The question is at which thickness of a film with (110) faces the band gap of CdS (zinc blende) reaches 1.732 eV, within 0.030 eV. Calculations with PBE in Quantum ESPRESSO 7.5 answer it. Only the settings 4.2, 6.3, 8.4 and 10.5 Å are available for runs.

Starting at 4.2 Å gives a value of 2.065 eV. The first setting tried was the outermost one available. The value it produced was too high. Only one direction is left open. The next run uses 8.4 Å and returns 1.639 eV. The results at 4.2 Å and 8.4 Å bracket the target. A run at 6.3 Å lies between them. Its value is 1.724 eV. This lies within the tolerance, and the search ends.